Which of these 13 crystals of space group R3c that contain oxygen has a maximum atomic spin moment of 3.330 μB, within 0.100 μB? The maximum atomic spin moment is calculated for one candidate at a time with PBEsol in the unnamed plane-wave code.

Here is the mean nearest-neighbour distance of each candidate, from earlier calculations.

```
candidate  mean nearest-neighbour distance (Å)
VMnO3                                   1.9062
TiVO3                                   1.9692
CrSbO3                                  1.9842
TiCrO3                                  1.9590
VFeO3                                   1.8976
ScCrO3                                  1.9748
CrBiO3                                  2.0459
TiGaO3                                  1.9418
MnSnO3                                  2.0596
MnBiO3                                  2.0449
TiAlO3                                  1.8981
GdGaO3                                  2.0119
VCrO3                                   1.9368
```

Among crystals of space group R3c that contain oxygen, a larger mean nearest-neighbour distance has mostly gone with a larger maximum atomic spin moment in earlier results. That guides the choice here. The search opens with ScCrO3, whose maximum atomic spin moment is 2.313 μB. The result is too low. We move to CrSbO3, whose mean nearest-neighbour distance is larger at 1.9842 Å, and get 2.362 μB. That is too low, so next is a crystal with a larger mean nearest-neighbour distance. This is MnBiO3, at 2.0449 Å, and it gives 3.239 μB. That fits the target of 3.330 μB. The crystal is found after three runs.